Finding the pressure that gives SrSnPb2 (P4/mmm) the right volume per atom

At what pressure does SrSnPb2 (P4/mmm) arrive at a volume per atom of 29.446 Å³, give or take 0.050 Å³? The search below answers this with r2SCAN calculations in VASP. Runs are available at 0, 0.5, 1 and 1.5 GPa and at no other settings.

The first run, at 0 GPa, gives 30.493 Å³.

It is known that pressure lowers the volume per atom. Since the value found so far is too high, the search shifts accordingly to 0.5 GPa, where the result is 30.122 Å³.

On a linear estimate, the target lies at about 1.41 GPa. The nearest setting that can be used is 1.5 GPa, and it gives 29.448 Å³.

That is within the tolerance, so the search ends there, after three runs.